Identifying one of the crystals that contain silicon with a specified maximum zone-centre phonon frequency without LO shift

Among 10 crystals that contain silicon, a crystal with a maximum zone-centre phonon frequency without LO shift of 817.8 cm⁻¹ is sought, within a tolerance of 30.0 cm⁻¹. Each candidate is calculated in turn, with SevenNet-0 in SevenNet 0.13.0.

The mean atomic mass is already known for every candidate and is listed below.

```json
[
  {"candidate": "LaLuSi2O7 (C2)", "mean atomic mass (u)": 44},
  {"candidate": "Zr2SiN4 (R3m)", "mean atomic mass (u)": 38},
  {"candidate": "CdSi2SnO7 (C2)", "mean atomic mass (u)": 36},
  {"candidate": "GeSiO3 (Amm2)", "mean atomic mass (u)": 30},
  {"candidate": "Ru4Si3Ge (R3)", "mean atomic mass (u)": 70},
  {"candidate": "LaRu2Si2 (I4/mmm)", "mean atomic mass (u)": 79},
  {"candidate": "Co2Ni2Si3Ge (Pm)", "mean atomic mass (u)": 49},
  {"candidate": "ZrHfSi4 (P2/c)", "mean atomic mass (u)": 64},
  {"candidate": "TiSi2SnO8 (P-4m2)", "mean atomic mass (u)": 29},
  {"candidate": "Pt2SiGe (P2_1/m)", "mean atomic mass (u)": 123}
]
```

Earlier results for crystals that contain silicon show that those with a higher mean atomic mass mostly have a lower maximum zone-centre phonon frequency without LO shift. This trend guides the choice of candidates here.

1. Starting with Pt2SiGe, the result was 342.5 cm⁻¹.
2. Too low. Following the rule of thumb, LaRu2Si2 was chosen next for its lower mean atomic mass of 79 u, and it gave 328.5 cm⁻¹.
3. Against expectation, LaRu2Si2 gave a result further from the target. The mean atomic mass does not account for everything, and the search goes on. As the value is too low, the search moved to a lower mean atomic mass, choosing Zr2SiN4 (38 u). The calculation gave 832.8 cm⁻¹.

This identifies the crystal in question, and no further candidates were examined.